# Determination of the biaxial strain in the (001) plane at which ZrHfO4 (P-4m2) attains a specified minimum direct gap

A value of the biaxial strain in the (001) plane is sought for which ZrHfO4 (P-4m2) has a minimum direct gap of 6.01 eV, within 0.03 eV. The minimum direct gap is calculated with G0W0@PBE using ABINIT. Prior to these calculations, all structures were relaxed using PBE. Runs are limited to the following settings: -1.2, 0, +1.2 and +2.4 %.

At 0 %, a value of 5.91 eV is obtained. This is too low. Since one run does not show which direction to take, a second run is made at +2.4 %, giving 5.41 eV. Since the last step increased the distance to the target, the search is turned to -1.2 %, where 6.02 eV is obtained. The tolerance is met, and no further runs are needed. In all, three runs were made.